We seek the biaxial strain in the (010) plane for which the calculated band gap of Zn4TeSeS2 (Pmm2) equals 1.19 eV within 0.01 eV. All runs use TPSS in VASP. Calculations are available only at the following settings: -3, -2, -1 and 0 %.

Starting at 0 %, the calculation gives 1.32 eV.

An extreme setting was used first, and the value it produced is above the target. Because no setting lies further out, the search proceeds inward to -2 %, which gives 1.25 eV.

A straight line through the last two points puts the target near -3.7 %. We run at -3 %, the nearest available setting, and obtain 1.19 eV.

This agrees with the target of 1.19 eV to within the tolerance, which ends the search after three runs.

The table that follows summarizes every run above, ordered as performed.

| strain (%) | band gap (eV) |
|---|---|
| 0 | 1.32 |
| -2 | 1.25 |
| -3 | 1.19 |